Goal: find the pressure that gives Cd2TeO (P3m1) a density of 6.020 g/cm³, to within 0.020 g/cm³. Each run is a PBE calculation in VASP. We can only run the calculations at 0, 1, 2 and 4 GPa.

First run: 4 GPa, giving 6.492 g/cm³. The value so far is too high. Since pressure raises the density, the next setting is 1 GPa. It gives 6.149 g/cm³. A linear estimate from the last two runs points to about -0.1 GPa. We run the nearest setting, 0 GPa, and get 6.019 g/cm³. This lies within the tolerance of the target. The search took three runs.